We want the pressure at which CdS (wurtzite) has a density of 4.99 g/cm³, with a tolerance of 0.01 g/cm³. Each run is a PBEsol calculation in Quantum ESPRESSO 7.5. Only the following settings can be used in a run: 0, 1, 2 and 4 GPa.

The first run, at 1 GPa, gives 4.91 g/cm³. The next run uses 2 GPa and gives 4.98 g/cm³. This choice follows from two facts: the value so far is too low, and pressure raises the density. This lies within the tolerance around the target, and the search is complete after two runs.